Share of Ga replaced by B and the band gap of GaN (zinc blende): locating a target value

Find the share of Ga replaced by B for which the band gap of GaN (zinc blende) equals 4.4 eV, within 0.1 eV. The calculations use PBEsol+D3 and run in SIESTA. The allowed settings are 0, 25, 50, 75 and 100 %. We cannot run a calculation at any other setting.

At 0 %, the first calculation gives 1.8 eV. Step 2. The value from the first run is too low. That run used an end setting, so all remaining settings lie on one side of it. We take 50 % next. The result is 3.0 eV. The value moved toward the target but did not reach it. So we continue to 75 %. It gives 3.7 eV. A straight line through the last two runs reaches the target at about 100 %. The nearest setting available is 100 %. It gives 4.4 eV. This meets the target of 4.4 eV within the tolerance. The search took four runs.